# Pressure and the mean nearest-neighbour distance of GaCo (CsCl type)

The aim was to find the pressure at which the mean nearest-neighbour distance of GaCo (CsCl type) reached 2.422 Å, within 0.003 Å. Each run was an HSE06 calculation in the unnamed code. Runs were possible only at 0, 5, 10, 15 and 20 GPa.

The first calculation was done at 0 GPa and gave 2.459 Å.

The value so far was too high. Since pressure usually brings the atoms closer together, the next run used 10 GPa, which gave 2.423 Å.

The result matched the target of 2.422 Å within the tolerance, and no further runs were made.